Locating the strain along [010] under uniaxial stress at which YSc2Al2InN6 (C2) reaches a set minimum direct gap

We search for the strain along [010] under uniaxial stress that brings the minimum direct gap of YSc2Al2InN6 (C2) to 1.866 eV, allowing 0.006 eV, using LDA in FLEUR. Before these calculations, all structures were relaxed with a different method, PBE. Runs are possible only at -1.6, -0.8, 0, +0.8 and +1.6 %, so the answer is limited to these settings.

The search begins at 0 %, which gives 1.909 eV.

The first value is too high, and one point gives no direction. The run at -1.6 % returns 1.959 eV.

From the last two runs, a linear estimate gives +1.38 %. At +1.6 %, the closest available setting, the result is 1.853 eV.

The target lies between the results at 0 % and +1.6 %, so we run at +0.8 %, which lies between them. It gives 1.882 eV.

Neither +0.8 % nor +1.6 % meets the tolerance, although the target of 1.866 eV lies between their results and the two settings are neighbours. The closest result is 1.853 eV, from +1.6 %. Drawing a straight line between both results gives about +1.24 % for the target.